Searching crystals that contain germanium for a target transverse speed of sound

The task is to find, among 13 crystals that contain germanium, a crystal with a transverse speed of sound of 2.20 km/s, within 0.10 km/s. Each candidate is calculated in turn with PBEsol in Quantum ESPRESSO 7.5. The table below gives the known mean atomic mass of each candidate.

| candidate | structure | mean atomic mass (u) |
|---|---|---|
| GeSn | Pmma | 96 |
| Si7Ge | P-43m | 34 |
| MgIn2GeN4 | I-4 | 48 |
| V4Co4SiGe3 | P-43m | 57 |
| GeSnSe2 | P4/mmm | 87 |
| Ba6GeO8 | Fm-3m | 68 |
| GeSe | R3m | 76 |
| SiGeO4 | Cmmm | 27 |
| GeS | R3m | 52 |
| SiGeO4 | I4_1md | 27 |
| Hf2SiGeO8 | I-4 | 49 |
| CaScGeH | P-6m2 | 40 |
| SrGeO3 | cubic perovskite | 42 |

Earlier results give us a hint for crystals that contain germanium. Those whose mean atomic mass is higher mostly have a transverse speed of sound that is lower, so we pick candidates with that in mind. The first candidate is MgIn2GeN4, with a transverse speed of sound of 3.39 km/s. That is too high, so the next candidate should have a higher mean atomic mass: Ba6GeO8, with 68 u. It gives 2.65 km/s. The last two results, joined by a straight line, call for a mean atomic mass of about 80 u. We take GeSe, the nearest remaining match at 76 u, and get 2.46 km/s. From a straight line through the last two points, the target should sit at a mean atomic mass of about 87 u. GeSnSe2, at 87 u, is the closest one left and gives 2.53 km/s. The rule of thumb does not hold for GeSnSe2, whose result moved away from the target. Other factors besides the mean atomic mass matter, so we carry on. With the result above the target, the next choice is GeSn, which has a higher mean atomic mass of 96 u. Its result is 2.22 km/s. This crystal is the one we were looking for, and the search stops here.